A crystal with a shear modulus of 74.52 GPa, to within 3.00 GPa, is to be found among 12 crystals that contain gallium. Each candidate is calculated in turn with MACE-MPA-0 in MACE 0.3.16. The following table lists the candidates together with their formation energy, taken from earlier calculations.

| candidate | formation energy (eV/atom) |
|---|---|
| Al5Ga3C2O8 (P1) | −2.04 |
| MgMn2GaNi4 (R-3m) | −0.21 |
| AlGa2Bi3 (I-4m2) | 0.03 |
| Ga5SbP4 (I-4) | −0.36 |
| GaAlN2 (P3m1) | −0.99 |
| Mg5ZnAl3GaO12 (Cm) | −2.62 |
| Y2ScGaN4 (R-3m) | −1.30 |
| AlGa2SbAs2N2 (P3m1) | −0.13 |
| TaGaAs (C2) | −0.23 |
| Ti2GaCuO6 (R3) | −2.41 |
| Ga7BiAs3N3 (R3m) | −0.08 |
| Sc2GaInO6 (P-6m2) | −2.69 |

A trend known from earlier results for crystals that contain gallium was used: a higher formation energy mostly goes with a lower shear modulus.

GaAlN2 is calculated first. A shear modulus of 105.44 GPa is obtained.

A crystal with a higher formation energy is required, as the last value is too high. AlGa2Bi3, whose formation energy is 0.03 eV/atom, yields 17.74 GPa.

A straight line through the last two results puts the target at a formation energy of about −0.63 eV/atom. Of the remaining candidates, Ga5SbP4 comes closest with −0.36 eV/atom, and it gives 42.26 GPa.

The search was stopped after three runs. A formation energy between −0.99 eV/atom and −0.36 eV/atom is expected for the wanted crystal, as inferred from the results collected and from the rule followed in the search. None of the candidates left untried lies in that interval. Of the crystals computed, GaAlN2 came closest, with 105.44 GPa.